# Finding the strain along [11-20] under uniaxial stress that gives CdBr2 (R-3m) a chosen volume per atom

We want to find the strain along [11-20] under uniaxial stress at which CdBr2 (R-3m) has a volume per atom of 29.045 Å³, give or take 0.020 Å³. To do so, we run calculations with PBE+D3(BJ) in VASP 6.6.1. It helps to keep in mind that the calculations cover just 0, +1.5, +3 and +4.5 %, and nothing beyond these settings.

The search opens at +4.5 %, with a result of 29.508 Å³.

It is known that stretching a crystal usually gives it more volume. Because the result obtained so far is too high, the next run uses +3 %, and it yields 29.363 Å³.

A straight line through the last two runs reaches the target at about -0.3 %. The nearest available setting is 0 %, which gives 29.049 Å³.

With this, the target of 29.045 Å³ is met within the tolerance, and no further runs are needed.